Calculations with PBEsol in VASP 6.6.1 are used to find, among 12 silver-doped crystals, one whose substitution energy equals 2.902 eV within 0.300 eV. One candidate is calculated at a time. Each candidate's distance to the site's neighbours has already been calculated. The values are given in the table below.

| candidate | crystal structure | defect | mean distance to neighbours (Å) |
|---|---|---|---|
| Na3BiO4 | P2/c | Ag-doped, cell of 32 atoms | 2.45 |
| MgZnGeSnO6 | R3 | Ag-doped, cell of 40 atoms | 2.25 |
| Cu3Pt | Cu3Au type | Ag-doped, cell of 32 atoms | 2.65 |
| Al2Cu | CdI2 type | Ag-doped, cell of 27 atoms | 2.75 |
| MgGaAu | P-62m | Ag-doped, cell of 27 atoms | 2.74 |
| ZnCd3SeS3 | Pm | Ag-doped, cell of 32 atoms | 2.52 |
| CuPt | R-3m | Ag-doped, cell of 32 atoms | 2.69 |
| In3Au2Sb | R3m | Ag-doped, cell of 24 atoms | 2.88 |
| Cd5TeSe4 | Imm2 | Ag-doped, cell of 30 atoms | 2.59 |
| MgZnCd4S6 | P3m1 | Ag-doped, cell of 48 atoms | 2.47 |
| Ti2Cu | I4/mmm | Ag-doped, cell of 27 atoms | 2.78 |
| SrF2 | fluorite | Ag-doped, cell of 24 atoms | 2.42 |

The search draws on a tendency seen in earlier results for silver-doped crystals, where those with a larger distance to the site's neighbours mostly have a lower substitution energy. The first candidate is Ag-doped ZnCd3SeS3, with a substitution energy of 2.189 eV. Too low, so the search moves to a smaller distance to the site's neighbours. Ag-doped MgZnCd4S6, with 2.47 Å, gives 1.913 eV. Contrary to the tendency assumed, Ag-doped MgZnCd4S6 gives a result further from the target. Other factors besides the distance to the site's neighbours evidently play a part. Since the result is below target, Ag-doped SrF2 is chosen for its smaller distance to the site's neighbours of 2.42 Å. It gives 9.322 eV. A linear estimate from the last two results places the target near a distance to the site's neighbours of 2.46 Å. The closest remaining candidate is Ag-doped Na3BiO4, at 2.45 Å, which yields 2.799 eV. This crystal is the one that was sought, and the search ends here.